At which biaxial strain in the (110) plane does the minimum direct gap of RbHf2GaO6 (P4/mmm) reach 4.445 eV, within 0.005 eV? We answer this with GLLB-SC calculations in GPAW. A relaxation with r2SCAN precedes these calculations and supplies the crystal structures. The available runs cover 0, +1.5, +3 and +4.5 % and no other settings.

At +4.5 %, the first calculation yields 4.275 eV. The opening run at the extreme setting falls short of the target. This leaves settings on one side only, and +3 % comes next, with a result of 4.399 eV. The result moves toward the target but falls short, so we continue to +1.5 % and obtain 4.430 eV. We keep the direction and extend the step to 0 %. The result is 4.442 eV. This value falls within the tolerance, and the search concludes.